The question was at which biaxial strain in the (001) plane the volume per atom of SnO2 (rutile) comes to 12.03 Å³, within 0.01 Å³. We answered it with PBEsol calculations in Quantum ESPRESSO. Calculations are available only at -1.5, -1, -0.5 and 0 %.

A first calculation at −1.5 % yielded 11.96 Å³.
So far the result is too low. It is known that stretching a crystal usually gives it more volume. The search therefore moves to −1 %. There the value is 12.03 Å³.
This meets the tolerance. In total, the search required two runs.